For Hf2W (Cmmm), the strain along [010] under uniaxial stress is varied until the density is within 0.020 g/cm³ of 15.257 g/cm³. All runs use PET-MAD-S 1.6 in UPET. The data set contains runs at -1.2, 0, +1.2 and +2.4 % and at no other settings.

The search starts at 0 %, which gives 15.210 g/cm³. −1.2 % is chosen next. The value so far is too low, and stretching a crystal usually lowers its density. The run with −1.2 % gives 15.291 g/cm³. The search ends without a match. The target 15.257 g/cm³ lies between the results for the adjacent settings −1.2 % and 0 %, and both are outside the tolerance. −1.2 % comes closest (15.291 g/cm³). A straight line between the two results gives about −0.7 %.